We have 13 crystals of space group P6_222 to choose from. We want one with a maximum zone-centre phonon frequency without LO shift of 675.2 cm⁻¹, give or take 30.0 cm⁻¹. Each candidate is calculated in turn with PET-OMat-S in UPET.

We already know the mean nearest-neighbour distance of each candidate from earlier calculations:

```
candidate  mean nearest-neighbour distance (Å)
MoC2                                    1.9585
WSi2                                    2.5776
CrSn2                                   2.8848
MoPb2                                   2.9938
Al2Sn                                   3.0019
MoSi2                                   2.5596
TaAs2                                   2.7996
TaVSi4                                  2.5469
SiO2                                    1.6226
GeO2                                    1.7501
TaGe2                                   2.6795
SnO2                                    1.9502
TaAl2                                   2.7248
```

Among crystals of space group P6_222, a larger mean nearest-neighbour distance mostly goes with a lower maximum zone-centre phonon frequency without LO shift, according to earlier results. That helps us pick the next candidate.

We begin with CrSn2 and get 193.9 cm⁻¹. This is too low, so we go to a crystal with a smaller mean nearest-neighbour distance. That is SnO2, with 1.9502 Å. Its result is 859.8 cm⁻¹. Too high. The next candidate should have a larger mean nearest-neighbour distance. We choose TaVSi4, whose mean nearest-neighbour distance is 2.5469 Å, and get 424.6 cm⁻¹. Too low. The next candidate should have a smaller mean nearest-neighbour distance. We choose MoC2, whose mean nearest-neighbour distance is 1.9585 Å, and get 689.4 cm⁻¹. That is close enough to 675.2 cm⁻¹. This crystal is the one we wanted.